I look for a band gap of 1.6 eV, within 0.1 eV, among 10 crystals that contain gallium. The calculations are done with LDA in SIESTA, one crystal at a time.

The table below lists the formation energy of every candidate, taken from earlier calculations.

```
candidate	structure	formation energy (eV/atom)
Ga3AlN4	Cm	-1.20
GaTe	P6_3/mmc	-0.30
GaIn2S4	P3m1	-0.64
Al3Ga3WO12	R3	-2.71
GaIn4N5	R3m	-0.40
AlGaAu	half-Heusler	-0.33
Ga3P3H2	R3m	-0.25
Mg2GaAuS4	I-42m	-0.99
GaInSb2Te2Se4	Cm	-0.30
Ga2Cu2TeS3	C2	-0.53
```

I rely on a pattern seen earlier for crystals that contain gallium: those with a higher formation energy mostly show a smaller band gap. The first candidate is GaIn2S4. It gives 0.0 eV. The value falls short, so I look for a lower formation energy and pick Ga3AlN4, at -1.20 eV/atom. Its result is 2.7 eV. From a linear estimate based on the last two results, the target should lie near a formation energy of -0.97 eV/atom. The closest remaining candidate is Mg2GaAuS4 (-0.99 eV/atom). It gives 1.6 eV. That is within the tolerance, so this is the crystal I was looking for.